The question is which biaxial strain in the (110) plane brings the band gap of K2HgO2 (I4/mmm) to 2.125 eV, within 0.006 eV. Calculations with PBEsol in Quantum ESPRESSO answer it. The set of possible settings is limited to -3, -2, -1 and 0 %.

Starting at −1 % yields 2.112 eV.

This undershoots the target. A second setting, 0 %, tests the direction. The result is 2.144 eV.

The search ends without a match. The target of 2.125 eV lies between the results for −1 % and 0 %. Both results fall outside the tolerance. −1 % comes closest, with 2.112 eV. Linear interpolation puts the target at about −0.6 %.